Which of 11 films with (010) faces that contain oxygen has an ionisation energy of 8.0 eV, within 0.1 eV? I calculated the ionisation energy for one candidate at a time, using PBEsol in GPAW. These values rest on structures relaxed with r2SCAN. Previous calculations provide the band gap for all candidates, as follows:

| candidate | crystal structure | film | band gap (eV) |
|---|---|---|---|
| ZnWO4(010) | P2/c | 11.4 Å | 2.837 |
| TiO2(010) | Pbca | 4.6 Å | 3.226 |
| NaMoO3F(010) | P2_1/m | 3.7 Å | 3.590 |
| ZrHfTi2O8(010) | Imm2 | 10.1 Å | 1.824 |
| Ta2O5(010) | Cmmm | 13.1 Å | 0.734 |
| HfTiO4(010) | P2_12_12 | 7.6 Å | 2.500 |
| Na3BiO4(010) | P2/c | 13.4 Å | 0.987 |
| SiGeO4(010) | Pc | 7.1 Å | 3.346 |
| Si2N2O(010) | Cmc2_1 | 11.1 Å | 3.260 |
| TiSiO4(010) | Cmmm | 9.4 Å | 0.497 |
| PbSO3(010) | P2_1/m | 8.0 Å | 2.325 |

In earlier results for films with (010) faces that contain oxygen, the ionisation energy was mostly higher where the band gap was larger. I took this as the guide for the search. First candidate: HfTiO4(010), giving 6.5 eV. That is too low, so the next candidate has a larger band gap: NaMoO3F(010), at 3.590 eV. It gives 7.9 eV. This is the crystal in question. The search is finished after two runs.